Which strain along [100] under uniaxial stress brings the band gap of Al2GaAs2P (Cm) to 1.347 eV? We accept anything within 0.010 eV. To find out, we run PBE in VASP. The catch is that runs exist for 0, +1.2, +2.4 and +3.6 % and for nothing in between.

The search begins at +1.2 %, which gives 1.415 eV. The value is above the target. We do not yet know the direction, so the next run is at +3.6 %. That gives 1.255 eV. A linear estimate from the last two points puts the target near +2.2 %. We run at +2.4 %, the closest available setting. That gives 1.340 eV. This is close enough to 1.347 eV. We are done, after three runs.